For ZrO2 (Pca2_1), the minimum direct gap depends on the strain along [001] under uniaxial stress. Using PBE in VASP, we search for the strain along [001] under uniaxial stress that gives 3.93 eV, within 0.01 eV. Consider only -1.6, -0.8, 0, +0.8 and +1.6 %, since runs at any other setting are not possible here.

The first run, at 0 %, gives 3.96 eV.

The value is above the target, and a single point gives no direction. We therefore try +0.8 %, which gives 3.93 eV.

This meets the target of 3.93 eV within the tolerance. The search ends after two runs.